# Setting the density of TiCo3Ir3Mo (P-4m2) by varying the biaxial strain in the (001) plane

At which biaxial strain in the (001) plane does the density of TiCo3Ir3Mo (P-4m2) reach 13.661 g/cm³, within 0.020 g/cm³? Runs with LAK in VASP 6.6.1 answer this. The choice is limited to -1, 0, +1 and +2 %, since calculations are possible at these settings and at no others.

The first run, at +1 %, gives 13.817 g/cm³. It is known that stretching a crystal usually lowers its density. Because the current value is too high, the next run used +2 % and obtained 13.668 g/cm³. Since the result is within the tolerance, the search ends.